Searching crystals of space group I-4m2 for a chosen band gap

Using r2SCAN in the unnamed code, we search 8 crystals of space group I-4m2 for one with a band gap of 1.2 eV, allowing a deviation of 0.1 eV. Candidates are calculated one at a time. We start from the mean nearest-neighbour distance of each candidate, which earlier calculations have already provided:

```
candidate,mean nearest-neighbour distance (Å)
AlGa2In2N5,1.98
NbAlSiGeO8,1.73
ZrGeO4,1.92
HfTi2TaN4,2.16
ZrTiO4,1.98
BaMgAl3,2.91
BaMgGa3,2.84
SiSn,2.77
```

The choice of candidate is guided by earlier results for crystals of space group I-4m2, in which a larger mean nearest-neighbour distance mostly came with a smaller band gap.

We begin with NbAlSiGeO8. Its band gap comes out as 3.8 eV.

That is too high. Moving to a larger mean nearest-neighbour distance, we take HfTi2TaN4, whose mean nearest-neighbour distance is 2.16 Å. Its result is 0.0 eV.

That is too low. Moving to a smaller mean nearest-neighbour distance, we take AlGa2In2N5, whose mean nearest-neighbour distance is 1.98 Å. Its result is 1.2 eV.

With a result this close to 1.2 eV, this crystal is the answer, found after three runs.